## Screening crystals that contain aluminium for a chosen minimum direct gap

The task: find, among 13 crystals that contain aluminium, a crystal whose minimum direct gap is 2.1 eV within 0.1 eV. We run PBE in GPAW 26.7.0, one candidate at a time.

Earlier calculations provide the volume per atom for every candidate, listed in the following table.

```
candidate,structure,volume per atom (Å³)
Al4SbAs2P,Amm2,24.41
LaAl2BiO6,R3,11.29
Al2Ga2InSb5,Cm,31.10
AlInB2N4,Pm,10.47
Al2Cu2Se3S,C2,21.42
CaLiAlF6,P312,12.16
Al4Sb2AsP,Pm,25.84
Al2InAsP2,I-4m2,23.47
AlAs,zinc blende,23.59
Al2InAs3,I-4m2,25.38
Y2Al3BN6,P3m1,12.29
HfAl2PbO6,Imm2,10.90
CsLaAl2As2,Pm,35.15
```

Earlier results for crystals that contain aluminium show that those with a larger volume per atom mostly have a smaller minimum direct gap. We use this to choose the next candidate.

The first candidate is Al2Cu2Se3S, and its minimum direct gap comes out as 1.0 eV.

Too low, which points to a smaller volume per atom. Y2Al3BN6, at 12.29 Å³, gives 2.1 eV.

That matches the target 2.1 eV within the tolerance, so this is the crystal we wanted.